Which pressure brings the mean nearest-neighbour distance of Sn (diamond) to 2.70 Å, within 0.01 Å? Calculations with LDA, done in GPAW 26.7.0, settle this. The choice of setting is limited to 0, 1.5, 3 and 6 GPa.

At 0 GPa, the first run gives 2.79 Å. Result so far: too high. From physics, pressure usually brings the atoms closer together. The search therefore continues with 3 GPa, which gives 2.74 Å. A straight line through the last two runs reaches the target at about 5.4 GPa. The nearest available setting is 6 GPa. It gives 2.70 Å. This lies within the tolerance. The search is complete after three runs.